The question is which of the 14 crystals that contain molybdenum reaches a Young's modulus of 236.14 GPa within 9.00 GPa. Each candidate gets its own calculation with PET-MAD-S 1.6 in UPET. Earlier calculations give the formation energy for each candidate. They are listed below.

```
candidate,formation energy (eV/atom)
NbV8MoSi6 (I-42m),-0.56
ZrMoN2 (R-3m),-1.07
TiMoN2 (Pmm2),-1.26
ZrMoSi3Ge (Amm2),-0.26
W3MoSi7Ge (Cm),-0.29
Ti3Al4Mo3 (Amm2),-0.26
HfNb2MoN4 (Cm),-1.23
ZrMo2N3 (P6_3/mmc),-0.80
TiWMoC2 (R3m),-0.32
AlMo6Sn (Pm-3),-0.10
Al5AgWMo (P4/mmm),-0.07
PtWMo2 (Amm2),-0.02
Ti2NbMoN4 (Cmmm),-1.33
HfNb2Mo3N6 (P3m1),-0.88
```

Earlier results for crystals that contain molybdenum show that a higher formation energy mostly goes with a lower Young's modulus. This guides the choice among the candidates.

First comes NbV8MoSi6, with a Young's modulus of 281.24 GPa.

The result lies above the target. Next is TiWMoC2, with a higher formation energy of -0.32 eV/atom. It gives 274.93 GPa.

That is too high. The next candidate has a higher formation energy. It is AlMo6Sn, at -0.10 eV/atom, and it gives 292.83 GPa.

The result for AlMo6Sn moved away from the target, against the rule of thumb. So the formation energy is not all that counts. The search goes on. Since the value is too high, we move to a higher formation energy and calculate PtWMo2 (-0.02 eV/atom), which yields 240.74 GPa.

This is the crystal that was sought. The search ends.